### Searching among crystals that contain niobium for a chosen formation energy

Which of 15 crystals that contain niobium has a formation energy of −0.75 eV/atom, to within 0.10 eV/atom? To find out, the formation energy is calculated for one candidate at a time with r2SCAN in the unnamed plane-wave code.

Earlier calculations already give the volume per atom of each candidate, as the table below shows.

| candidate | structure | volume per atom (Å³) |
|---|---|---|
| Nb6CN2 | P-31m | 13.658 |
| TaNb2C3 | P-3m1 | 11.205 |
| Nb2VNi | Ama2 | 15.048 |
| Nb2VN3 | P-6m2 | 10.127 |
| TiNbO4 | Cmmm | 11.110 |
| TaNbP2O10 | Pm | 12.322 |
| Hf3NbO8 | P4/mmm | 10.657 |
| TaNbPd2 | Pccm | 16.465 |
| TaNbSi2 | Immm | 15.622 |
| NbN | zinc blende | 13.400 |
| TaNb4CN4 | P3m1 | 10.961 |
| TaNb3Cr8 | P3m1 | 13.764 |
| Nb2MoCN2 | P3m1 | 10.754 |
| TaNbRu2 | P4/mmm | 15.859 |
| MgNb2S4 | Pnnm | 18.099 |

Among crystals that contain niobium, a larger volume per atom has usually gone hand in hand with a higher formation energy. That pattern steers the search.

1. For Nb2VN3, the first crystal calculated, the formation energy is −1.28 eV/atom.
2. That is too low, so the next candidate should have a larger volume per atom: TaNb2C3, with 11.205 Å³. It gives −0.71 eV/atom.

This is the crystal being sought, so the search ends here.